Target: strain normal to the plane of Ge2TeSe (Cm) equal to 0.5 % ± 0.1 %, varying the biaxial strain in the (010) plane. Method: r2SCAN, run in VASP. Calculations are available only at the following settings: -2, -1, +1 and +2 %.

Starting at −2 %, the result is 0.9 %.

The setting −1 % is chosen next, since the value so far is too high and a crystal that is stretched in a plane usually gets thinner across it. The calculation at −1 % gives 0.5 %.

The tolerance is met, and no further runs are needed. The search took two runs.